# Finding the biaxial strain in the (001) plane that sets the mean nearest-neighbour distance of Si4GeC3 (Pm)

For Si4GeC3 (Pm), the biaxial strain in the (001) plane is changed until the mean nearest-neighbour distance is 1.964 Å, within 0.002 Å. All runs are done with PET-MAD-S 1.6 in UPET. Only the values -2, -1, 0, +1 and +2 % can be sampled in the calculations.

The search begins at 0 %, which gives 1.946 Å. The value so far is too low. We know that stretching a crystal usually moves its atoms apart. The next run therefore used +1 %. It gave 1.956 Å.

A linear estimate from the last two runs puts the target near +1.8 %. The closest setting is +2 %. It gives 1.965 Å. This result lies close enough to the target of 1.964 Å. The search stops after three runs.

For reference, every run is listed below in the order it was made.

| strain (%) | mean nearest-neighbour distance (Å) |
|---|---|
| 0 | 1.946 |
| 1 | 1.956 |
| 2 | 1.965 |